**ZnCdO2 (P3m1): volume per atom against biaxial strain in the (0001) plane**

The target is a volume per atom of 14.136 Å³ for ZnCdO2 (P3m1), within 0.010 Å³. The setting to vary is the biaxial strain in the (0001) plane. Each run uses PBE+D3(BJ) in SIESTA. The available settings are -1.5, -1, -0.5 and 0 %, and no others.

At -1.5 %, the first run gives 14.063 Å³.

The value so far is too low. We know that stretching a crystal usually gives it more volume. So the next setting is -1 %. It gives 14.139 Å³.

This meets the target 14.136 Å³. No further runs are needed.